The aim is to find the thickness of a film with (010) faces at which TaNb2N3 (Amm2) has a density of states near the Fermi level of 0.546 states/eV per atom (tolerance 0.005 states/eV per atom). Calculations were run with rev-vdW-DF2 in CP2K. Geometry relaxation was done separately with PBE, and the resulting structures were used as they stood. The available settings are limited to 4.4, 5.9, 7.4 and 8.9 Å.

Starting at 8.9 Å, the value obtained is 0.535 states/eV per atom. An undershoot at the very first run, which used the outermost setting, leaves a single direction open. Moving one step in that direction, to 7.4 Å, gives 0.548 states/eV per atom. The value is accepted, being within the tolerance, and the search ends.